Adjusting the strain along [0001] under uniaxial stress to reach a set mean nearest-neighbour distance in In3B3AsP5 (P3m1)

The strain along [0001] under uniaxial stress at which the mean nearest-neighbour distance of In3B3AsP5 (P3m1) attains 2.1799 Å, within 0.0010 Å, was located by means of PBE calculations in GPAW 26.7.0. Runs are available at -2, -1, 0, +1 and +2 % and at no other settings.

The first run was performed at 0 % and gave 2.1935 Å. The current result was too high, and given that stretching a crystal usually moves its atoms apart, the appropriate next setting was -1 %. This run returned 2.1867 Å. A straight line through the last two points reaches the target at about -2.0 %. The nearest available setting is -2 %, which gave 2.1801 Å. With this value inside the tolerance, the search was concluded.